This search aimed to find, among 12 crystals that contain aluminium, one whose volume per atom came within 0.5 Å³ of 13.6 Å³. Each candidate was calculated in turn with r2SCAN using VASP.

The mean atomic mass of each candidate was already known and is listed in the following table.

| candidate | mean atomic mass (u) |
|---|---|
| ScAl2Ga2InN6 (Cm) | 36.44 |
| YAlN2 (C2/m) | 35.98 |
| ZrAl2Ru (F-43m) | 61.56 |
| Al2Cu (CdI2 type) | 39.17 |
| AlCu3 (P6_3/mmc) | 54.41 |
| YSc2AlN4 (Cccm) | 32.73 |
| TiAl2 (Pmmn) | 33.94 |
| Zr5AlSn3 (P6_3/mcm) | 93.25 |
| Al2InSbAs2 (P3m1) | 73.40 |
| AlInAsP (Pm) | 61.92 |
| AlGa2SbAs2 (Pm) | 73.01 |
| AlGeP (P3m1) | 43.53 |

Earlier results for crystals that contain aluminium showed that those with a higher mean atomic mass mostly had a larger volume per atom, and this guided the choice of candidates.

For the first candidate, Al2InSbAs2, the calculation gave a volume per atom of 26.7 Å³. To bring the value down, the search moved to a lower mean atomic mass: YSc2AlN4, with 32.73 u, gave 11.7 Å³. A linear estimate from the last two results put the target near a mean atomic mass of 37.88 u. The closest remaining candidate was Al2Cu (39.17 u), which gave 14.3 Å³. Based on a linear estimate from the last two results, the target corresponded to a mean atomic mass of about 37.44 u. Next came ScAl2Ga2InN6, the nearest remaining candidate (36.44 u), which gave 12.2 Å³. The closest value obtained was 14.3 Å³, for Al2Cu. The results up to that point, read together with the rule used to choose candidates, indicated that the wanted crystal would have a mean atomic mass between 36.44 u and 39.17 u. Because no remaining candidate had a mean atomic mass within that range, the search was concluded after four runs without a match.